In this exercise we ask at which pressure the volume per atom of CdTe (zinc blende) reaches 36.4 Å³, within 0.2 Å³. We answer it with PET-OMat-S calculations in UPET 0.3.1. Only the settings 0, 1.5, 3 and 4.5 GPa are open to us, so we work with these.

At 4.5 GPa, the first calculation gives 32.9 Å³. So far the result is too low. Here it helps that pressure lowers the volume per atom. Following that, we move to 3 GPa, which gives 33.8 Å³. From the last two results, a straight line suggests about -1.3 GPa. So we try 0 GPa, the nearest available setting. The result is 36.4 Å³. The result falls within the tolerance, so the search is finished after three runs.

All of the runs so far are collected in the following table, listed in the order they were made.

```json
[
  {"pressure (GPa)": 4.5, "volume per atom (Å³)": 32.9},
  {"pressure (GPa)": 3, "volume per atom (Å³)": 33.8},
  {"pressure (GPa)": 0, "volume per atom (Å³)": 36.4}
]
```